## Finding the pressure at which ThAu2 (P6/mmm) reaches a target change in volume per atom

We want the pressure at which ThAu2 (P6/mmm) has a change in volume per atom of −4.128 %. A tolerance of 0.200 % is allowed. The runs use r2SCAN+SOC in the unnamed code. Only 1.5, 3, 4.5 and 6 GPa can be used as settings.

At 1.5 GPa, the first run gives −1.292 %. The first run used the setting at one end of the range, and its value came out too high. Only settings on one side remain, so 4.5 GPa is next. It gives −3.620 %. The value moved the right way. It is still short of the target. At 6 GPa, further on, it is −4.677 %. Result: no setting works. 4.5 GPa and 6 GPa sit next to each other and bracket −4.128 %. Neither is close enough. The nearest is 4.5 GPa at −3.620 %. Interpolating linearly between them gives about 5.2 GPa.